The task is to find the biaxial strain in the (0001) plane at which MgGeN2 (P3m1) has a volume per atom of 12.05 Å³, allowing a deviation of 0.02 Å³. To do so, we perform calculations with PET-MAD-S 1.6 in UPET. The calculations can be carried out only at the following settings: -1, -0.5, 0, +0.5 and +1 %.

The first run, at 0 %, gives 11.96 Å³. The current value is too low. From physics we expect the following: stretching a crystal usually gives it more volume. Following this, we continue with +1 % and obtain 12.15 Å³.

Assuming a straight line through the two most recent points, we expect the target at about +0.47 %. The run at +0.5 %, the nearest available setting, gives 12.05 Å³. Since this value is close enough to the target of 12.05 Å³, the search is complete. It took three runs.